# Searching crystals that contain arsenic for a target mean nearest-neighbour distance

We want to find, among 12 crystals that contain arsenic, one with a mean nearest-neighbour distance of 2.12 Å give or take 0.01 Å. Each candidate is calculated in turn using VASP with r2SCAN. We already have the mean atomic mass of all candidates. Here it is:

```
candidate,structure,mean atomic mass (u)
CdSiAsP,I2_12_12_1,62
GaAlAs2,P1,62
Ga3In2As4P,R3m,77
Ga2InAs3,I-4m2,80
Al4SbAsP2,P-42m,46
BSi2As,I-42d,35
Al2GaAsP2,Cm,43
BaMg2AsP,P4mm,58
GaIn3As2P2,Pmm2,78
YInAsN,P3m1,73
MnFeAs,P-62m,62
AlGaInSbAs2,Pm,81
```

In earlier results for crystals that contain arsenic, the mean nearest-neighbour distance was mostly larger where the mean atomic mass was higher. We use that to pick the next candidate.

The first candidate is Ga3In2As4P, and its mean nearest-neighbour distance comes out at 2.46 Å. We need to come down, so we try BSi2As, whose mean atomic mass of 35 u is lower. The calculation gives 2.12 Å. This crystal meets the target within the tolerance. The search took two runs in total.